## Screening crystals that contain nitrogen by elastic constant C11

We look for a crystal among 16 crystals that contain nitrogen whose elastic constant C11 is 382.1 GPa, within 20.0 GPa. The elastic constant C11 is calculated with MACE-MPA-0, using MACE, for one candidate after the other.

From earlier calculations, the candidates have the following values of formation energy.

```json
[
  {"candidate": "YSc4N5", "structure": "R-3m", "formation energy (eV/atom)": -1.8828},
  {"candidate": "Zr3CN2", "structure": "I4/mmm", "formation energy (eV/atom)": -1.5180},
  {"candidate": "Zr2Hf3N5", "structure": "I4/mmm", "formation energy (eV/atom)": -1.7875},
  {"candidate": "BaHfN2", "structure": "R3m", "formation energy (eV/atom)": -1.0110},
  {"candidate": "In6As3P2N", "structure": "P31m", "formation energy (eV/atom)": -0.1376},
  {"candidate": "Nb6CN2", "structure": "P-3m1", "formation energy (eV/atom)": -0.7024},
  {"candidate": "Nb5C2N3", "structure": "R-3m", "formation energy (eV/atom)": -0.7995},
  {"candidate": "V2N", "structure": "rutile", "formation energy (eV/atom)": -0.9771},
  {"candidate": "TiVMoN3", "structure": "P3m1", "formation energy (eV/atom)": -0.9933},
  {"candidate": "AlInC3N6", "structure": "R3c", "formation energy (eV/atom)": -0.2838},
  {"candidate": "Ga5AsP3N", "structure": "R3m", "formation energy (eV/atom)": -0.2935},
  {"candidate": "Nb3CN2", "structure": "P-6m2", "formation energy (eV/atom)": -0.7354},
  {"candidate": "Zr2HfN3", "structure": "P-3m1", "formation energy (eV/atom)": -1.7761},
  {"candidate": "Y2Ga3N5", "structure": "R-3m", "formation energy (eV/atom)": -0.6043},
  {"candidate": "Ga2In2Sb3N", "structure": "R3m", "formation energy (eV/atom)": 0.0527},
  {"candidate": "TiNb3N4", "structure": "Pm-3m", "formation energy (eV/atom)": -1.1352}
]
```

In earlier results for crystals that contain nitrogen, the formation energy and the elastic constant C11 mostly move in opposite directions, so a higher formation energy points to a lower elastic constant C11. This guides the choice.

For BaHfN2, the first candidate, the calculated elastic constant C11 is 138.3 GPa. The value falls short of the target, so we go to a lower formation energy. For YSc4N5 (formation energy −1.8828 eV/atom), the result is 380.1 GPa. That is close enough to 382.1 GPa, and the search among the crystals is complete.